Using PET-OMAD-S in UPET, we searched for the pressure giving a density of 5.781 g/cm³ for SrTi2SnSe6 (P4/mmm), to within 0.020 g/cm³. Runs were possible only at 0, 1.5, 3, 4.5 and 6 GPa.

A first run at 0 GPa gave 5.368 g/cm³. The value was too low. Since pressure raises the density, the next run used 1.5 GPa, which gave 5.482 g/cm³. From a straight line through the last two points, the target lay at about 5.4 GPa. The run at 6 GPa, the nearest setting, gave 5.786 g/cm³. The value was within the tolerance, which ended the search.